## Selecting from crystals of space group Cm that contain arsenic for a required effective hole mass

We look for a crystal with an effective hole mass of 0.097 mₑ, give or take 0.008 mₑ, among 13 crystals of space group Cm that contain arsenic. Each candidate is calculated in turn with PBEsol in Quantum ESPRESSO.

Earlier calculations provide the minimum direct gap of every candidate, as summarized in the following table.

| candidate | minimum direct gap (eV) |
|---|---|
| AlGa3SbAs3 | 0.30 |
| Al2GaIn2As5 | 0.53 |
| Al3GaIn2As3P3 | 1.24 |
| Ga5InAs3P3 | 0.64 |
| Al2BAsN4 | 1.75 |
| Al2Ga2As3P | 0.99 |
| Al2In3As2P3 | 0.88 |
| Al2AsP | 1.60 |
| Ga5As2P3 | 1.19 |
| Al2Ga3Sb4As | 0.42 |
| GaIn4AsP4 | 0.39 |
| Al3InSbAs3 | 0.85 |
| Ga5As3P2 | 0.92 |

To choose among the candidates, we relied on a trend seen in earlier results for crystals of space group Cm that contain arsenic: a larger minimum direct gap mostly comes with a larger effective hole mass. The first candidate is Al3InSbAs3, and its effective hole mass comes out as 0.160 mₑ. Too high, so we move to a smaller minimum direct gap. The candidate Ga5InAs3P3 has 0.64 eV and gives 0.149 mₑ. To bring the value down, we take Al2GaIn2As5, which has a smaller minimum direct gap (0.53 eV). This gives 0.097 mₑ. This crystal therefore meets the requirement, which completes the search after three runs.